Target: a lattice parameter c of 10.198 Å for Na2GaCoO4 (P-3m1), within 0.030 Å. The setting varied is pressure, and each run is carried out with MACE-MPA-0 in MACE. Runs are possible at 0, 5, 10, 15 and 20 GPa and at no other setting.

At 0 GPa, the initial run yields 10.875 Å.

Because pressure usually shortens the lattice parameters and the current value is too high, the workflow selects 5 GPa as the next setting. It returns 10.652 Å.

Drawing a straight line through the two most recent points suggests about 15.2 GPa. The closest setting that can be used is 15 GPa, yielding 10.308 Å.

A linear estimate from the last two results puts the target at roughly 18.2 GPa, so the next run is at 20 GPa. It gives 10.202 Å.

That is within the tolerance of the target value, and no further runs are needed.